Goal: find the share of Pt replaced by Au at which the Debye temperature of Pt (fcc) reaches 165.54 K, within 6.00 K. Calculations with SevenNet-l3i5 in SevenNet are used to answer this. Runs can be done at 0, 12.5, 50, 75 and 100 % only.

Starting point 100 % yields 95.56 K. Since the opening run already used the extreme setting and fell short, the search can only move one way from here. Running 50 % next: 188.24 K. The target lies between the results at 50 % and 100 %, so the next run is at 75 %, between the two. It gives 161.72 K. Close enough to 165.54 K. Done after three runs. Exactly 165.54 K would correspond to about 71.4 %, interpolated between runs.

All runs described above are listed below in the order they were made.

```
share replaced (%)	elastic Debye temperature (K)
100	95.56
50	188.24
75	161.72
```